In this section I try to find which of 14 crystals that contain cadmium has a band gap of 0.78 eV to within 0.04 eV, calculating the band gap of one candidate after another with PBEsol in VASP. The formation energy of each candidate is already known from earlier calculations and is listed in the table below.

| candidate | structure | formation energy (eV/atom) |
|---|---|---|
| CdAu3Sn | P3m1 | -0.131 |
| Cd2SeS | Pmc2_1 | -0.586 |
| La2Mg3Cd5 | Amm2 | -0.178 |
| Zn2CdTe2Se | P3m1 | -0.425 |
| MgZnCd2TeS3 | P1 | -0.744 |
| CdAg2SiSe4 | I-4 | -0.323 |
| Cd4SiSnO8 | I-4 | -1.532 |
| ZnCd3Se4 | P2_1 | -0.579 |
| Cd7Se2S5 | I-4m2 | -0.598 |
| K2ZnCdP2 | P-6m2 | -0.359 |
| Cd3SbP | Pmm2 | 0.070 |
| Cd6TeSe3S2 | P31m | -0.542 |
| Cd7Te3Se3S | Cm | -0.365 |
| VCdSeO2 | P4/mmm | -1.359 |

Since earlier results for crystals that contain cadmium show that a higher formation energy generally comes with a smaller band gap, this was used as a guide in the search.

The first candidate is La2Mg3Cd5, whose band gap comes out as 0.00 eV. Since the result is too low, I chose a crystal with a lower formation energy next, namely MgZnCd2TeS3 (-0.744 eV/atom), and it gives 1.34 eV. Drawing a straight line through the last two results, the target would be reached at a formation energy of about -0.507 eV/atom, so the nearest remaining candidate, Cd6TeSe3S2 (-0.542 eV/atom), was calculated next and gives 0.72 eV. According to a straight line through the last two results, a formation energy of about -0.562 eV/atom should meet the target. The closest of the remaining crystals is ZnCd3Se4, with -0.579 eV/atom, which gives 0.65 eV. Contrary to the rule of thumb, the result for ZnCd3Se4 went away from the target, showing that the formation energy is not all that counts, and so the search carries on. Since the result is too low, I chose a crystal with a lower formation energy next, namely Cd7Se2S5 (-0.598 eV/atom), and it gives 0.78 eV. This value is sufficiently close to the target, so this crystal is the one the search was aiming for.